Among 14 crystals that contain gallium, one with a minimum direct gap of 3.6 eV (tolerance 0.1 eV) is sought. Candidates are calculated one by one using HSE06 in the unnamed plane-wave code. The crystal structures were relaxed with PBE beforehand. Candidates and their known mean atomic masses:

```
candidate	structure	mean atomic mass (u)
GaInN2	P4/nmm	53.14
GaAlAs2	P-4m2	61.64
GaIn3N4	P-43m	58.78
Al5GaP6	P31m	32.54
Al2Ga2As3P	R3m	56.14
Sc3AlGaN5	Imm2	30.16
Ga2SbAs	P-4m2	84.03
YAl2GaN4	I4/mmm	33.58
Ga3In2Sb5	C2	104.76
AlGa2N3	P6_3mc	34.74
GaN	zinc blende	41.87
GaCuSe2	I-42d	72.80
Sc3GaO6	R-3	30.06
Ba2TaGaO6	P4/mmm	62.13
```

In earlier results for crystals that contain gallium, mean atomic masses and minimum direct gaps mostly moved in opposite directions: a higher mean atomic mass, a smaller minimum direct gap. This trend guides the selection here. The search begins with Ba2TaGaO6, for which the result is 3.1 eV. Below target. The next candidate, GaInN2, has a lower mean atomic mass of 53.14 u and returns 1.8 eV. Against the rule of thumb, the result for GaInN2 increased the distance to the target. Mean atomic mass does not account for everything, so further candidates are calculated. Since the result is below target, Sc3GaO6 is chosen for its lower mean atomic mass of 30.06 u. It gives 6.2 eV. By a linear estimate the target corresponds to a mean atomic mass of about 43.70 u. The nearest remaining candidate, GaN (41.87 u), gives 2.8 eV. Fitting a straight line to the last two results gives a mean atomic mass near 39.09 u. AlGa2N3, with 34.74 u, is closest among those left and returns 3.6 eV. The value agrees with 3.6 eV within tolerance, which identifies this crystal as the one being searched for.